### A crystal with the wanted band gap among crystals that contain phosphorus

The aim is to find, among 10 crystals that contain phosphorus, one with a band gap of 1.074 eV, within 0.060 eV. We calculate the band gap for one candidate at a time with PBE in GPAW. The structures used here come from an earlier relaxation with r2SCAN. The table below gives the known mean atomic mass of each candidate.

\begin{tabular}{lrr}
\hline
candidate & structure & mean atomic mass (u) \\
\hline
Al4SbAs2P & I-4 & 51 \\
TaNb3As2P2 & Pmm2 & 84 \\
GaIn2AsP2 & Cm & 73 \\
P2O5 & Fdd2 & 20 \\
In7As2P5 & C2 & 79 \\
Ta2Nb2AsP3 & Pmm2 & 89 \\
Al3Ga2InAs2P4 & Cm & 51 \\
CuP2 & P2\_1/c & 42 \\
Ga6Sb5P & Cm & 88 \\
TaNb5P6 & Cm & 69 \\
\hline
\end{tabular}

In earlier results for crystals that contain phosphorus, the ones with a higher mean atomic mass have mostly had a smaller band gap. We use this to pick the next candidate.

A first calculation for TaNb3As2P2 gives a band gap of 0.000 eV. Too low. We move to a lower mean atomic mass and try TaNb5P6 (69 u), which gives 0.000 eV. Since that is too low, we pick Al4SbAs2P, whose mean atomic mass is lower at 51 u. Its result is 1.084 eV. This crystal is the one we were after, and the search ends.